### Setting the transverse strain of CdS (wurtzite) by means of the strain along [0001] under uniaxial stress

To find the strain along [0001] under uniaxial stress that gives CdS (wurtzite) a transverse strain of 0.71 % within 0.07 %, I ran a series of LDA calculations with CP2K 2026.2. Only a fixed set of settings could be run, namely -2, -1, +1 and +2 %.

I began at +1 %, which gave −0.33 %.

It is known that a crystal that is stretched in one direction usually shrinks across it. Because the current value was too low, this pointed to −2 % as the next setting, and the run there gave 0.67 %.

This falls within the tolerance, and the search was complete.